The question is at which share of Se replaced by S the electronic permittivity of Rb2Se (antifluorite) reaches 3.268, within 0.008. We answer it with PBE calculations in VASP. The settings we can actually compute are 0, 25, 50, 75 and 100 %, and no others.

The first run, at 0 %, gives 3.335. The first run used an end of the available range and gave a value above the target. Only settings on one side remain, so 50 % is run next. It gives 3.263. That is inside the tolerance. No further runs are needed. Between the runs, a setting of about 46.5 % would hit 3.268 exactly.